Among 13 films with (101) faces, I searched for a work function of 3.3 eV within 0.1 eV, running PBEsol in VASP for one candidate at a time. Each candidate already has a calculated mean nearest-neighbour distance from earlier work. These are the values:

| candidate | crystal structure | film | mean nearest-neighbour distance (Å) |
|---|---|---|---|
| CsFe2As2(101) | I4/mmm | 10.8 Å | 2.5287 |
| AgO(101) | – | 8 Å, O at the surface | 2.0444 |
| BaNi2As2(101) | I4/mmm | 7.7 Å | 2.4882 |
| Zr2Au(101) | I4/mmm | 12.6 Å | 2.9304 |
| NiS(101) | P4_2/mmc | 5.7 Å | 2.1238 |
| SrCo2As2(101) | I4/mmm | 3.7 Å | 2.4068 |
| Zr2Fe(101) | I4/mcm | 8.3 Å | 2.5113 |
| CsMn2P2(101) | I4/mmm | 7.3 Å | 2.4773 |
| CaCo2As2(101) | I4/mmm | 3.7 Å | 2.3361 |
| Zr2Ir(101) | I4/mcm | 6.4 Å | 2.6534 |
| TiTa2Ru3(101) | P4/mmm | 11.6 Å | 2.5979 |
| CoSn2(101) | I4/mcm | 10.2 Å | 2.6008 |
| Fe2B(101) | I4/mcm | 6.4 Å | 2.0487 |

Previous results for films with (101) faces say that a larger mean nearest-neighbour distance mostly means a smaller work function, at least within this group. The search relies on that.

Fe2B(101) first: 4.4 eV.

That is above target. Next is BaNi2As2(101), with a larger mean nearest-neighbour distance of 2.4882 Å. Result: 4.1 eV.

Too high. Moving to a larger mean nearest-neighbour distance, I ran Zr2Ir(101) (mean nearest-neighbour distance 2.6534 Å) and got 3.9 eV.

Above target, so the next candidate has a larger mean nearest-neighbour distance: Zr2Au(101) at 2.9304 Å. It gives 3.4 eV.

This crystal meets the target within the tolerance. Total: four runs.